Calculations with r2SCAN in GPAW 26.7.0 are used to search 10 films that contain aluminium for an electron affinity of 2.30 eV, within 0.09 eV. One candidate is calculated at a time. For each candidate, the band gap is already known from previous calculations and is listed below.

```
candidate         crystal structure                    film  band gap (eV)
AlIn2As3(100)                 I-4m2                   6.3 Å           0.61
AlTlAsP(11-20)                 P3m1                   8.2 Å           1.24
AlSb(11-20)                wurtzite                   6.5 Å           0.86
Al7As5P2(110)                     –  14 Å, P at the surface           1.19
Al2CuAsSe2(100)               I-4m2                   3.9 Å           1.21
AlN(10-10)                 P6_3/mmc                  17.2 Å           2.34
Al2Si2O7(001)                  C2/c                   8.8 Å           5.50
AlBN2(11-20)                    R3m                   5.7 Å           3.21
NaAlSi(100)                  P4/nmm                   8.2 Å           0.22
AlIn2SbP2(11-20)              P-3m1                   3.8 Å           0.19
```

For films that contain aluminium, earlier results indicate that the electron affinity is mostly smaller where the band gap is larger. This trend is used to select the next candidate. The first candidate is AlIn2As3(100), whose electron affinity comes out as 4.61 eV. With the result too high, a candidate with a larger band gap is selected, namely AlBN2(11-20) at 3.21 eV. It yields 2.30 eV. The search is therefore complete, with this crystal as the result after two runs.